# Exercise: matching a density within a set of crystals of space group Pmmm

Using MACE 0.3.16 and MACE-MPA-0, the density of 8 crystals of space group Pmmm is calculated candidate by candidate until one reaches 9.234 g/cm³ within 0.200 g/cm³.

The candidates, with their known mean atomic mass, are:

\begin{tabular}{lr}
\hline
candidate & mean atomic mass (u) \\
\hline
CoAgPtRu & 116 \\
Sc2AlInN4 & 36 \\
CuPd2Sn & 99 \\
ZrHf3C3O & 85 \\
MnFeNi5Pt & 75 \\
Y3InN4 & 55 \\
Sn2Pb2Te3Se & 139 \\
KLaSi4 & 48 \\
\hline
\end{tabular}

For crystals of space group Pmmm, a higher mean atomic mass mostly goes with a higher density, as earlier results show. We use this to choose.

The first candidate is CoAgPtRu, whose density comes out as 13.227 g/cm³. To bring the value down, ZrHf3C3O is calculated (mean atomic mass 85 u, lower): 11.305 g/cm³. The last two results, joined by a straight line, point to a mean atomic mass of about 52 u. Nearest among those left is Y3InN4 (55 u), which yields 6.315 g/cm³. Drawing a straight line through the last two points suggests a mean atomic mass of roughly 73 u. We take MnFeNi5Pt, with 75 u, and obtain 10.351 g/cm³. Here the search ends without a result. By the rule that guided it and the outcome of the four runs, the wanted mean atomic mass lies between 55 u and 75 u. Since none of the untried candidates falls in that interval, there is nothing left to compute. The closest value obtained was 10.351 g/cm³, for MnFeNi5Pt.